## Candidates among films that contain selenium for a required ionisation energy

To find which of 12 films that contain selenium has an ionisation energy of 4.983 eV within 0.050 eV, calculations with r2SCAN in the unnamed code were carried out candidate by candidate. The following table gives the mean nearest-neighbour distance of the candidates, taken from earlier calculations.

```
candidate          crystal structure                   film  mean nearest-neighbour distance (Å)
Sr5TeSe4(001)                   I4/m                  6.3 Å                               3.0992
BeSe(110)                zinc blende                 20.1 Å                               2.2117
Cd2SeS(110)                        –  8 Å, S at the surface                               2.5929
CdHg2Te2Se(11-20)               P3m1                  4.6 Å                               2.6791
InCdAgSe3(010)                    Cm                  8.5 Å                               2.5742
Mg2ZnCdSe4(100)                I-42m                  8.9 Å                               2.4417
TlAgSe(010)                     Pnma                 11.5 Å                               2.7704
Ag3PSe4(100)                  Pmn2_1                  7.8 Å                               2.3558
CdHg2Se2S(100)                Cmc2_1                 12.8 Å                               2.5801
CdHgTeSe(11-20)                 P3m1                  6.8 Å                               2.6573
TaInSe2S2(001)                P2_1/c                  6.3 Å                               2.4129
Pb7Se2S5(110)                   C2/m                  8.2 Å                               2.7409
```

In the search, use was made of the tendency, seen in earlier results for films that contain selenium, of a larger mean nearest-neighbour distance to go mostly with a lower ionisation energy.

The first candidate is Sr5TeSe4(001), whose ionisation energy was calculated as 4.815 eV. This result is too low, so a candidate with a smaller mean nearest-neighbour distance was taken next: TlAgSe(010), with a mean nearest-neighbour distance of 2.7704 Å. It gave 4.963 eV. The search was accordingly concluded, this crystal being the one that was looked for.